The mean nearest-neighbour distance of BP (zinc blende) is calculated at several values of pressure with PET-MAD-S 1.6 in UPET 0.3.1, until it reaches 1.9436 Å to within 0.0020 Å. Calculations are available only at 0, 3, 6 and 12 GPa.

The initial calculation, at 12 GPa, returns 1.9253 Å.

At this stage the result is too low. It is known that pressure usually brings the atoms closer together, so the search moved to 3 GPa, which gave 1.9549 Å.

On a linear estimate from the two latest runs, the target lies near 6.4 GPa. The nearest setting is 6 GPa, giving 1.9444 Å.

As this is within the tolerance around the target, the search ends.